Take Al4Sb2PN (R3m). We change its pressure until the density is 3.794 g/cm³, within 0.005 g/cm³. The calculations are r2SCAN, done in the unnamed plane-wave code. There are runs at 0, 0.5, 1 and 2 GPa. Those are the only settings we can use.

We start at 0 GPa. The result is 3.743 g/cm³. Right now we are too low. From physics, pressure raises the density. So the next run should use 1 GPa. That run gives 3.795 g/cm³. That result falls inside the tolerance. The search ends here, with two runs in total.